To find the biaxial strain in the (001) plane that gives Li2AlGaO4 (C2/m) a volume per atom of 8.537 Å³ (within 0.020 Å³), I ran a series of r2SCAN calculations in VASP. Runs can be set up at 0, +1, +2 and +3 %, but not at any setting other than these.

Starting at 0 %, the calculation gives 8.405 Å³. So far the result is too low, and because stretching a crystal usually gives it more volume, the search moves to +1 %. That run gives 8.526 Å³. That counts as a match for the target, and the search is finished after two runs.